**Identifying a candidate with the required ionisation energy among films that contain selenium**

Among 16 films that contain selenium, one is sought whose ionisation energy equals 6.596 eV to within 0.090 eV. Calculations with HSE06@PBE in GPAW are made for a single candidate at a time. Note on method: the structures were relaxed with PBE ahead of, and independently of, the calculations reported here.

Earlier calculations give the following values of band gap for the candidates.

```
candidate            crystal structure                     film  band gap (eV)
Al2SeS(100)                     Pmn2_1                    5.6 Å            1.3
CdPbSeS(11-20)                     R3m                    4.1 Å            2.7
PbSe(001)                    rock salt                   18.6 Å            1.2
K6Au6Ge3Te4Se8(010)                  –  10 Å, Te at the surface            2.0
MgZnSeS(11-20)                    P3m1                   10.1 Å            3.4
BaAg2SnSe4(010)                   I222                   11.6 Å            1.9
CdPbTeSe(11-20)                    R3m                    4.4 Å            2.7
GaInTeSe(100)                       C2                   12.7 Å            1.3
NaLaSeO(11-20)                     R3m                   10.0 Å            2.6
MgCdSeS(11-20)                     R3m                    4.2 Å            3.5
KSeClO3(001)                         –   7 Å, Se at the surface            2.3
Si5Se2S8(110)                        –  10 Å, Se at the surface            3.1
RbLuSe2(11-20)                    R-3m                    6.2 Å            2.5
Zn3TeSeS(010)                       Cm                    4.1 Å            3.5
MgZnSe2(11-20)                     R3m                   12.4 Å            2.9
MgPbSeS(11-20)                     R3m                    4.0 Å            3.3
```

Earlier results for films that contain selenium show that those with a larger band gap mostly have a higher ionisation energy, and this guides the choice of candidates.

Si5Se2S8(110) is taken first, and its ionisation energy is 7.017 eV. With the value above the target, a candidate with a smaller band gap is needed, and CdPbSeS(11-20) (2.7 eV) gives 5.701 eV. Drawing a straight line through the two latest results gives a band gap of about 3.0 eV. MgZnSe2(11-20), with 2.9 eV, is the nearest of those remaining and gives 6.590 eV. With this the search is complete after three runs: this is the crystal required.